To find the biaxial strain in the (0001) plane that brings the band gap of MoS2 (P6_3/mmc) to 0.44 eV (tolerance 0.02 eV), we ran a series of LDA calculations in SIESTA. Within this study, runs can be made at -3, -1.5, 0, +1.5 and +3 % and at no other setting.

We started at 0 %, which gives 0.67 eV.

A second run at +3 %, made because the first value was too high and the direction not yet known, yields 0.45 eV.

The result agrees with the target of 0.44 eV within the tolerance, so the search stopped here.